**Screening crystals of space group I4/mmm for a target maximum zone-centre phonon frequency without LO shift**

Which of 11 crystals of space group I4/mmm has a maximum zone-centre phonon frequency without LO shift of 396 cm⁻¹, within 20 cm⁻¹? I calculate the maximum zone-centre phonon frequency without LO shift candidate by candidate with PBEsol in VASP. Before starting, I collect the known mean nearest-neighbour distance of each candidate from earlier calculations in a table.

```
candidate	mean nearest-neighbour distance (Å)
Al2Co2Cu	2.46
Rb2SnBr4Cl2	2.80
SrAg2Ge2	2.71
Ta3Nb2	2.83
NbNi2Si2	2.34
SrLi2Ta2O7	2.03
TiPd2	2.65
Ti2MoN3	2.10
Y2Al3N5	1.99
Rb2Li2Br2O	2.57
LuCu2Si2	2.45
```

For crystals of space group I4/mmm, earlier results show the mean nearest-neighbour distance and the maximum zone-centre phonon frequency without LO shift mostly moving in opposite directions: a larger mean nearest-neighbour distance, a lower maximum zone-centre phonon frequency without LO shift. I choose the candidates with this in mind. I begin with Ta3Nb2 and obtain a maximum zone-centre phonon frequency without LO shift of 197 cm⁻¹. The value is below the target. I move to Rb2Li2Br2O, whose mean nearest-neighbour distance is smaller (2.57 Å), and obtain 423 cm⁻¹. The linear estimate points to a mean nearest-neighbour distance of about 2.60 Å. I take TiPd2, whose mean nearest-neighbour distance of 2.65 Å is nearest among the remaining ones, and get 214 cm⁻¹. Outcome: no crystal found. The window for the mean nearest-neighbour distance set by the results and the search rule runs from 2.57 Å to 2.65 Å, and I have no untried candidate inside it. Closest result: Rb2Li2Br2O, 423 cm⁻¹.